Crystals of four elements: screening for a given effective hole mass

Which of these 11 crystals of four elements has an effective hole mass of 1.855 mₑ, within 0.080 mₑ? I calculated the effective hole mass with PBE in VASP 6.6.1, one candidate at a time. All structures come from an earlier relaxation with PBEsol.

The band gap of each candidate is already known from earlier calculations, and I list it in the table below.

```
candidate   structure  band gap (eV)
Al2Ga2As3P         Cm           1.07
YSc2Ga2N5        R-3m           0.96
YSc3Al2N6        C2/m           0.47
YSc2In2N5        R-3m           1.33
HfSi2GeO8       I-4m2           1.64
Al4SbAs2P          Cm           0.89
MgTiTa2O8          P2           2.82
Li2CdSiSe4        I-4           2.48
LiLa4AuO8        Cmmm           1.77
Ca4BiSbO         I4mm           0.83
Zr2HfSiO8          Pm           2.83
```

For crystals of four elements, earlier results point to a pattern: a larger band gap usually comes with a larger effective hole mass. That is what I went by here. I began with Li2CdSiSe4 and got 0.927 mₑ. To bring the value up I chose Zr2HfSiO8, with a larger band gap (2.83 eV). It gives 2.106 mₑ. By a straight line through the two latest results, the target lies near a band gap of 2.76 eV. So next is MgTiTa2O8, at 2.82 eV: 2.031 mₑ. After three runs, the search ends without a match. Going by the results so far and the rule I used to pick candidates, the crystal I am after should have a band gap between 2.48 eV and 2.82 eV, but none of the untried candidates falls in that range. The closest I got was MgTiTa2O8, at 2.031 mₑ.